## A target longitudinal speed of sound among crystals of space group R3m

The task is to find, among 10 crystals of space group R3m, a crystal with a longitudinal speed of sound of 5.468 km/s, to within 0.100 km/s, calculating one candidate at a time with MACE-MPA-0 in MACE.

From earlier calculations we already know the mean nearest-neighbour distance of each candidate, which is listed here:

| candidate | mean nearest-neighbour distance (Å) |
|---|---|
| HfTaVC2 | 2.1667 |
| Al8SbP7 | 2.3890 |
| Si8SnC | 2.2573 |
| Mg2Zn3O5 | 1.9966 |
| HfTiNb2Si4 | 2.5583 |
| Ge3Sn2Te4Se | 2.8965 |
| Li4HgRh2Pb | 2.7088 |
| Li2CdSi2Sn | 2.6318 |
| ZrHfPb2O6 | 2.1330 |
| Mg2Zn2CdS5 | 2.4099 |

What guides the choice is a trend in earlier results for crystals of space group R3m: where the mean nearest-neighbour distance is larger, the longitudinal speed of sound is mostly lower.

First up is Mg2Zn3O5, which gives 6.492 km/s.

The result is too high, so a crystal with a larger mean nearest-neighbour distance comes next: HfTaVC2, with a mean nearest-neighbour distance of 2.1667 Å. It gives 5.504 km/s.

HfTaVC2 comes out at 5.504 km/s, which meets the target, and the search ends after two runs.